## ZrAg (P4/nmm): mean nearest-neighbour distance as a function of biaxial strain in the (100) plane

A search was made for the biaxial strain in the (100) plane that brought the mean nearest-neighbour distance of ZrAg (P4/nmm) to 2.9052 Å, within 0.0004 Å, using calculations with r2SCAN in the unnamed plane-wave code. The calculations were restricted to -1.5, -1, -0.5 and 0 %, and no other settings were available.

At 0 %, the initial calculation yielded 2.9081 Å. The current value was too high, and because stretching a crystal usually moves its atoms apart, the search turned to the side this implied. At -1 % the result was 2.9022 Å.

Drawing a straight line through the two most recent results gave an estimate of about -0.49 %. At -0.5 %, the nearest setting available, the value was 2.9051 Å. As this was within the tolerance, the search stopped at that point.